# Finding a crystal with a given effective electron mass among crystals that contain phosphorus

We are looking for a crystal among 10 crystals that contain phosphorus whose effective electron mass is 0.30 mₑ to within 0.02 mₑ. The effective electron mass is calculated for one candidate after another, using r2SCAN in GPAW. Before these calculations, the structures had been relaxed with another method, PBEsol.

The table below lists the minimum direct gap for each candidate, taken from earlier calculations.

| candidate | minimum direct gap (eV) |
|---|---|
| Al2GaIn3P6 (P3m1) | 1.24 |
| Cs4HgP2 (R-3m) | 1.46 |
| RbPTeH2O3 (Cm) | 3.40 |
| CsPTeH2O3 (Cm) | 3.15 |
| Li5PO (F-43m) | 1.16 |
| RbBa2PCl2 (P-6m2) | 1.67 |
| K4HgP2 (R-3m) | 1.44 |
| KInP2S7 (C2) | 2.51 |
| BPO4 (I-4) | 8.38 |
| AlBP2 (P3m1) | 1.57 |

To choose among the candidates, we relied on a trend seen in earlier results for crystals that contain phosphorus: a larger minimum direct gap mostly goes with a larger effective electron mass.

The calculation for RbBa2PCl2, the first candidate, gives 0.42 mₑ.

This is too high, so we next take a crystal with a smaller minimum direct gap: Al2GaIn3P6, whose minimum direct gap is 1.24 eV. It gives 0.17 mₑ.

That is too low. The next candidate should have a larger minimum direct gap, so we choose AlBP2, with 1.57 eV, and obtain 0.28 mₑ.

This crystal fulfils the target of 0.30 mₑ. It is the one we were looking for, found after three runs.